We look for the biaxial strain in the (0001) plane at which WMoS4 (P-6m2) has a strain normal to the plane of -0.36 %. A deviation of up to 0.08 % is accepted. Each run is an LDA calculation with SIESTA. Only the settings -2, -1, +1 and +2 % are available for runs.

At -2 %, the first calculation gives 0.79 %. The last result is too high. The relevant physics is that a crystal that is stretched in a plane usually gets thinner across it. +1 % lies on the side this suggests. Its result is -0.39 %. This value is close enough to the target of -0.36 %. The search took two runs.